Finding a crystal with a chosen electron affinity among films that contain cadmium

Among 12 films that contain cadmium, we want the one that reaches an electron affinity of 3.84 eV, within 0.06 eV. We compute the electron affinity with PBE+D3 in SIESTA 5.4.2, one crystal after another. We don't relax the structures in these runs. That step uses PBEsol, a different method, and happens first. The table below collects the band gap of each candidate, as earlier calculations give it.

| candidate | crystal structure | film | band gap (eV) |
|---|---|---|---|
| MgZn2Cd2Te5(010) | Imm2 | 6.7 Å | 1.79 |
| Mg4CdO5(010) | Immm | 6.5 Å | 2.31 |
| MgCd4Se4S(100) | Imm2 | 8.5 Å | 1.79 |
| Cd5Te4S(11-20) | R3m | 4.5 Å | 2.31 |
| Cd2HgF6(100) | Immm | 7.7 Å | 2.38 |
| ZnCdNCl(11-20) | R3m | 3.5 Å | 1.76 |
| AlInCdO4(11-20) | R3m | 6.6 Å | 1.35 |
| CdTe(10-10) | P3_121 | 5.2 Å | 1.38 |
| MgZn2CdO4(11-20) | P3m1 | 8.3 Å | 1.45 |
| Mg2Cd2HgS5(11-20) | R3m | 8.2 Å | 2.07 |
| ZnCd3Se2S2(11-20) | R3m | 6.2 Å | 2.00 |
| MgCdTeS(11-20) | P3m1 | 4.3 Å | 2.94 |

For films that contain cadmium, earlier results tell us something useful: when the band gap is larger, the electron affinity is mostly smaller. So we let the band gap steer the search.

First up is Mg2Cd2HgS5(11-20). It comes out at 3.77 eV. Too low. We move to a smaller band gap and take ZnCd3Se2S2(11-20), whose band gap is 2.00 eV. It gives 3.81 eV. ZnCd3Se2S2(11-20) gives 3.81 eV, which meets the target of 3.84 eV after two runs.